Which of 10 crystals with the Heusler structure that contain nickel has a maximum zone-centre phonon frequency without LO shift of 186 cm⁻¹, within 4 cm⁻¹? The maximum zone-centre phonon frequency without LO shift is calculated for one candidate at a time. The calculations use SevenNet-0 in SevenNet 0.13.0. The volume per atom of every candidate is known from earlier calculations. Here they are.

| candidate | volume per atom (Å³) |
|---|---|
| TiAlNi2 | 12.77 |
| TiNi2B | 9.97 |
| ScNi2Sb | 15.11 |
| Ni2AuSi | 12.77 |
| ZrTiNi2 | 15.16 |
| Ni2CuSi | 11.06 |
| TiNi2Pt | 13.11 |
| Ni2CuSn | 13.27 |
| HfNi2Sb | 15.45 |
| Ni2AuSn | 14.94 |

The choice is guided by earlier results. In crystals with the Heusler structure that contain nickel, the volume per atom and the maximum zone-centre phonon frequency without LO shift mostly move in opposite directions. A larger volume per atom points to a lower maximum zone-centre phonon frequency without LO shift.

The first candidate is Ni2AuSn. Its maximum zone-centre phonon frequency without LO shift comes out at 162 cm⁻¹.

The value is too low. The next crystal, Ni2CuSn, has a smaller volume per atom: 13.27 Å³. It gives 184 cm⁻¹.

That is close enough to 186 cm⁻¹. So this crystal is the answer. It took two runs.